Question: which of 8 crystals that contain tin has a bulk modulus of 166 GPa, within 4 GPa? We calculate the bulk modulus with rigid-ion Morse in LAMMPS, one candidate at a time.

From earlier calculations, the volume per atom of each candidate is already known:

```
candidate   structure  volume per atom (Å³)
Al2SnO5          Pnma                  11.4
Si2SnO6            C2                  14.8
TiSi2SnO8       P-4m2                  21.2
SnO2         P4_2/mnm                  12.0
Ba3Zr2SnO9     P4/mmm                  14.5
Mg2SiSnO6          Cc                  11.0
TiSiSn2O8        Cmm2                  10.6
CoSnO3            R3c                  11.2
```

Earlier results on crystals that contain tin link the two properties. Where the volume per atom is larger, the bulk modulus is mostly lower, and this guides which candidate to try.

1. The first run, for Si2SnO6, gives 22 GPa.
2. Too low. So next a crystal with a smaller volume per atom: TiSiSn2O8, whose volume per atom is 10.6 Å³. It gives 236 GPa.
3. Linear estimate from the last two results: a volume per atom of about 12.0 Å³. The closest remaining candidate is SnO2 (12.0 Å³). Result: 214 GPa.
4. The last two results, on a straight line, point to a volume per atom of about 15.1 Å³. Ba3Zr2SnO9 is closest with 14.5 Å³ and gives 172 GPa.

So this is where the search stops. Going by the results so far and the rule we used to pick candidates, the crystal we want should have a volume per atom between 14.5 Å³ and 14.8 Å³. None of the untried candidates falls in that range. The closest we got was Ba3Zr2SnO9's, at 172 GPa.